Finding the share of Cr replaced by Al that gives ZnCr2S4 (spinel) a wanted band gap

Here we search for the share of Cr replaced by Al that gives ZnCr2S4 (spinel) a band gap of 2.485 eV, within 0.100 eV, using PBE in VASP 6.6.1. Only the settings 25, 50, 75 and 100 % are available for runs.

The search begins at 25 %, which gives 0.429 eV. The first result, taken at an end of the range, was too low. That leaves settings on one side only, so we go on with 75 %, which yields 1.405 eV. The result moved toward the target but did not reach it. Going further, to 100 %, gives 2.489 eV. This meets the target within the tolerance, and the search ends.